### Reaching a set distance to the site's neighbours in InAlN2 (R3m) by changing the share of N replaced by C

The question is at which share of N replaced by C the distance to the site's neighbours of InAlN2 (R3m) reaches 2.0659 Å, within 0.0020 Å. We answer it with PET-OMat-S calculations in UPET 0.3.1. Any run has to use one of 0, 7.14, 12.5 and 25 %. Settings in between are not available.

The first run, at 12.5 %, gives 2.0768 Å. Too high, and with a single point the direction is unclear. A second run at 0 % gives 2.0510 Å. A linear estimate through the last two runs points to about 7.2 %. We run the nearest setting, 7.14 %, and obtain 2.0667 Å. That is within the tolerance, so the search stops here.